Finding the pressure that gives BN (zinc blende) a chosen mean nearest-neighbour distance

At which pressure does the mean nearest-neighbour distance of BN (zinc blende) reach 1.5597 Å, within 0.0004 Å? Calculations with PBE+D3 in GPAW answer this. Calculations are available only at 0, 2, 4 and 6 GPa.

At 0 GPa, the first run gives 1.5652 Å. So far the result is too high, and pressure usually brings the atoms closer together. The search therefore continues with 2 GPa, giving 1.5625 Å. By a straight line through the last two points the target lies at about 4.1 GPa. The run at 4 GPa, nearest to it, gives 1.5598 Å. The search therefore ends, since the result is within the tolerance.